You wanted to know at which pressure YScAlN3 (I4mm) has a mean nearest-neighbour distance of 2.0628 Å, to within 0.0008 Å. I ran PBE in VASP 6.6.1 at several settings to find out. The setup allows runs at 0, 3, 6, 9 and 12 GPa, but not at any other setting.

The first run, at 6 GPa, gave 2.0608 Å. With the current value too low, and given that pressure usually brings the atoms closer together, the sensible next step was 0 GPa. It produced 2.0689 Å. The target lies between the results at 0 GPa and 6 GPa, so I tried 3 GPa, which lies between them. It gave 2.0650 Å. Neither of the adjacent settings 3 GPa and 6 GPa gets within the tolerance, although 2.0628 Å lies between what they give. The best of them is 6 GPa, with 2.0608 Å. By linear interpolation the target would be reached at about 4.6 GPa, which is not one of the available settings.